We want the effective hole mass of Ta2O5 (Cmmm) to be 2.311 mₑ, give or take 0.007 mₑ. The setting we change is the biaxial strain in the (001) plane. Each run is a PBE calculation in VASP 6.6.1. Only a fixed set of settings can be run: 0, +1.5, +3 and +4.5 %.

The first try is at +1.5 %, and it gives 2.264 mₑ. That is too low. One run does not tell us which way to go, so we try a second setting, +4.5 %. It gives 2.369 mₑ. Using a straight line through the last two runs, we expect the target near +2.8 %. The closest setting is +3 %, and it gives 2.316 mₑ. That is within the tolerance, so the search stops here.

Here are all the runs from above, in the order in which they were done.

<table>
<tr><th>strain (%)</th><th>hole mass (mₑ)</th></tr>
<tr><td>1.5</td><td>2.264</td></tr>
<tr><td>4.5</td><td>2.369</td></tr>
<tr><td>3</td><td>2.316</td></tr>
</table>